The aim was to find the pressure at which HfN (rock salt) attained a density of 13.802 g/cm³ within 0.010 g/cm³. Calculations were performed with PET-OMat-S in UPET. Only the settings 0, 1.5, 3 and 4.5 GPa were available for the calculations.

A first calculation was performed at 0 GPa and yielded 13.719 g/cm³.

It is known that pressure raises the density. As the current value was too low, 1.5 GPa was tried next and yielded 13.800 g/cm³.

The target of 13.802 g/cm³ was thus met within the tolerance, and no further runs were made.